Which of 13 crystals of space group Cmmm had a density of 21.09 g/cm³, to within 0.30 g/cm³, was determined by calculating one candidate at a time with PBEsol in VASP.

The candidates and their known values of mean atomic mass were as follows.

| candidate | mean atomic mass (u) |
|---|---|
| AuPt3 | 195.55 |
| TiNi2PtSi8 | 48.75 |
| VFeO4 | 28.46 |
| Fe2PdPt | 103.30 |
| HfTi2CrN4 | 47.78 |
| TiAl8Ir3 | 70.03 |
| BiPO4 | 50.66 |
| Al6Cu2Ru | 43.34 |
| CrSiO4 | 24.01 |
| Ti4CN | 36.25 |
| ZnCdO2 | 52.45 |
| AlFe2As3O9 | 33.83 |
| NbAlO4 | 30.65 |

In earlier results for crystals of space group Cmmm, those with a higher mean atomic mass had mostly shown a higher density. The candidates were selected on this basis. The first candidate was Fe2PdPt, with a density of 12.92 g/cm³. A result that low called for a higher mean atomic mass. The next candidate, AuPt3, with a mean atomic mass of 195.55 u, gave 21.02 g/cm³. This was the crystal that had been looked for, and the search ended.